The question is which of 10 crystals of space group Fm-3m that contain chlorine has a transverse speed of sound of 1.80 km/s, within 0.03 km/s. The transverse speed of sound is calculated with PBEsol in GPAW 26.7.0, one candidate at a time.

The following table collects the volume per atom of each candidate from earlier calculations.

```
candidate   volume per atom (Å³)
Cs2NaSbCl6                  30.6
Cs2NaYCl6                   30.1
Cs2NaInCl6                  28.8
Cs2NaScCl6                  28.2
HfTiCl6                     28.9
K2InAgCl6                   27.0
Cs2LiGaCl6                  25.2
Cs2TeCl6                    31.3
K2CuPCl6                    22.8
Cs2NaLaCl6                  32.4
```

Earlier results for crystals of space group Fm-3m that contain chlorine show that those with a larger volume per atom mostly have a lower transverse speed of sound, and this guides the choice of candidates.

HfTiCl6 comes first and gives 2.84 km/s. The value is too high, which points to a larger volume per atom. The next candidate, Cs2NaLaCl6 at 32.4 Å³, gives 1.72 km/s. A linear estimate from the last two results places the target near a volume per atom of 32.1 Å³. The closest remaining candidate is Cs2TeCl6 (31.3 Å³), which yields 1.34 km/s. Against the rule of thumb, the value for Cs2TeCl6 is further from the target than before. The volume per atom is therefore not all that counts, and further candidates follow. With the result below the target, the search moves to a smaller volume per atom and takes Cs2NaYCl6 (30.1 Å³), which gives 1.90 km/s. The last two results, taken along a straight line, suggest a volume per atom of roughly 30.3 Å³. Among the candidates left, Cs2NaSbCl6 with 30.6 Å³ is the closest match and gives 1.78 km/s. The search therefore ends here, with this crystal as the one sought.